For AlB2 (P6/mmm), I searched for the share of Al replaced by Ta that gives a lattice parameter a of 3.0225 Å within 0.0050 Å, using PET-OMAD-S in UPET 0.3.1. There are no runs outside 0, 33.3, 66.7 and 100 %, so intermediate settings cannot be checked.

A first run at 33.3 % yields 2.9976 Å. Below the target, and one run cannot tell which way to move. At 0 %: 2.9959 Å. Since the last step went away from the target, a run at 66.7 % on the other side gives 3.0230 Å. This meets the target within the tolerance. Total: three runs.